Finding the share of Ge replaced by Pb that gives GeTe (R3m) a chosen density

At what share of Ge replaced by Pb does the density of GeTe (R3m) come to 6.303 g/cm³, give or take 0.100 g/cm³? This search answers the question with r2SCAN calculations run in VASP. Runs are available at 0, 25, 50, 75 and 100 % and at no other settings.

We begin at 0 % and obtain 5.961 g/cm³. With the starting setting at the edge of what is available and its result below the target, the search can only proceed in one direction. It moves to 50 %, where the calculation returns 6.764 g/cm³. The linear estimate from the last two runs is about 21 %. The nearest setting we can use is 25 %, and it gives 6.281 g/cm³. With this result inside the tolerance, we stop after three runs.